For Si3Ge3N8 (C2), the share of Si replaced by Sn is varied until the bulk modulus is within 9 GPa of 136 GPa. The runs use PBEsol in the unnamed plane-wave code. No runs can be made at settings other than 0, 33.3, 66.7 and 100 %.

Starting at 0 %, the result is 228 GPa. The first run used the setting at one end of the range. Its value was too high. Only settings on one side are left, so 66.7 % is next. It gives 158 GPa. The linear estimate from the last two runs is about 88 %. The closest setting that can be run is 100 %, and it gives 112 GPa. None of the available settings reaches 136 GPa within the tolerance. The target lies between the results of the adjacent settings 66.7 % and 100 %, and 66.7 % is the closer of the two at 158 GPa. Linear interpolation gives an estimate of about 83 %.